Calculations with PBEsol in Quantum ESPRESSO are used to search 11 cadmium-doped crystals for one whose substitution energy comes to 9.44 eV, allowing a deviation of 0.30 eV, with one candidate calculated at a time. Previous calculations supply the distance to the site's neighbours of all candidates considered here, which are listed in the following table.

\begin{tabular}{lrrr}
\hline
candidate & crystal structure & defect & mean distance to neighbours (Å) \\
\hline
Na3In2Ag & Fd-3m & Cd-doped, cell of 24 atoms & 3.0007 \\
LaYO3 & P3m1 & Cd-doped, cell of 30 atoms & 2.2590 \\
ScAlGa2N4 & P-42m & Cd-doped, cell of 32 atoms & 2.2038 \\
YGa3N4 & P-43m & Cd-doped, cell of 32 atoms & 2.1682 \\
Al3Ga2In3N8 & P3m1 & Cd-doped, cell of 48 atoms & 2.2052 \\
Al3GaSbAs2P & Pm & Cd-doped, cell of 32 atoms & 2.6326 \\
AlF3 & R-3c & Cd-doped, cell of 32 atoms & 2.0892 \\
AlPt & P2\_13 & Cd-doped, cell of 32 atoms & 2.7269 \\
TiPd2WSi4 & P4/mmm & Cd-doped, cell of 32 atoms & 2.8852 \\
AlGaInN3 & P3m1 & Cd-doped, cell of 36 atoms & 2.1767 \\
GaIn2N3 & P3m1 & Cd-doped, cell of 36 atoms & 2.2675 \\
\hline
\end{tabular}

Among cadmium-doped crystals, a larger distance to the site's neighbours has mostly gone together with a lower substitution energy in earlier results, which provides a guide for the search.

1. The search opens with Cd-doped LaYO3, for which the substitution energy comes to 8.17 eV.
2. With the value too low, the next choice is Cd-doped AlF3, which has a smaller distance to the site's neighbours of 2.0892 Å and gives 9.41 eV.

With this result, the crystal in question is identified as the one that was sought, after two runs in total.